The question is at which pressure the mean nearest-neighbour distance of Pt3Sn (Cu3Au type) reaches 2.793 Å, within 0.002 Å. Calculations with PET-OMAD-S in UPET provide the answer. Only the settings 0, 3, 6, 9 and 12 GPa can be examined, as the runs are restricted to these values.

The value obtained at 0 GPa, the starting point, is 2.831 Å.
Because pressure usually brings the atoms closer together, a result that is too high points to the side of the range where 3 GPa lies, and the run at that setting gave 2.818 Å.
A linear estimate based on the two most recent runs places the target near 8.8 GPa, so the next calculation is made at 9 GPa, the closest available setting. It yields 2.792 Å.
This is close enough to the target of 2.793 Å, and the search ended after three runs.